Selecting from crystals that contain antimony by maximum zone-centre phonon frequency without LO shift

Sought among 9 crystals that contain antimony: a maximum zone-centre phonon frequency without LO shift of 218.4 cm⁻¹, within 10.0 cm⁻¹. Candidates are calculated one at a time with PBE in SIESTA.

Earlier calculations give the mean nearest-neighbour distance of each candidate:

\begin{tabular}{lr}
\hline
candidate & mean nearest-neighbour distance (Å) \\
\hline
GaSbN2 (P-4m2) & 2.097 \\
SrPtSb (P-6m2) & 2.934 \\
Mg3Sb2P4 (P-43m) & 2.674 \\
ScPdSb (half-Heusler) & 2.771 \\
InBSb2 (R3m) & 2.471 \\
Li2MgSb (P4/mmm) & 3.033 \\
OsSb2 (Pnnm) & 2.671 \\
GaInSb2 (P3m1) & 2.759 \\
InNi2Sb (Heusler) & 2.776 \\
\hline
\end{tabular}

The search is guided by earlier results for crystals that contain antimony: where the mean nearest-neighbour distance is larger, the maximum zone-centre phonon frequency without LO shift is mostly lower. The first candidate, InNi2Sb, gives 143.7 cm⁻¹. Since the result falls short, the next pick has a smaller mean nearest-neighbour distance: OsSb2 at 2.671 Å, yielding 222.9 cm⁻¹. This crystal is the one looked for, and the search ends here.